The question here is which of 10 crystals of space group P4/mmm that contain silicon has a longitudinal speed of sound of 8.104 km/s, to within 0.100 km/s. I calculated the longitudinal speed of sound of the candidates one after another with PET-OMat-S, using UPET.

From earlier calculations, I compiled the mean nearest-neighbour distance of all candidates, as listed below.

```json
[
  {"candidate": "FeSi2", "mean nearest-neighbour distance (Å)": 2.35},
  {"candidate": "Cr5AlSi4", "mean nearest-neighbour distance (Å)": 2.51},
  {"candidate": "NiRuSi4", "mean nearest-neighbour distance (Å)": 2.38},
  {"candidate": "HfTaRu4Si4", "mean nearest-neighbour distance (Å)": 2.47},
  {"candidate": "Mn2GaCo4Si", "mean nearest-neighbour distance (Å)": 2.44},
  {"candidate": "AlFe5Si4", "mean nearest-neighbour distance (Å)": 2.37},
  {"candidate": "CoMoSi2", "mean nearest-neighbour distance (Å)": 2.53},
  {"candidate": "V2SiN", "mean nearest-neighbour distance (Å)": 2.27},
  {"candidate": "PdMoSi2", "mean nearest-neighbour distance (Å)": 2.61},
  {"candidate": "Ta2SiN", "mean nearest-neighbour distance (Å)": 2.40}
]
```

For crystals of space group P4/mmm that contain silicon, previous results indicate that the longitudinal speed of sound is mostly lower when the mean nearest-neighbour distance is larger. This guided my selection.

1. The search opened with NiRuSi4, which yielded 6.355 km/s.
2. The value falls short of the target. I therefore chose a candidate with a smaller mean nearest-neighbour distance, namely FeSi2 (2.35 Å), and obtained 8.076 km/s.

The crystal thus meets the criterion, and the search was complete after two runs.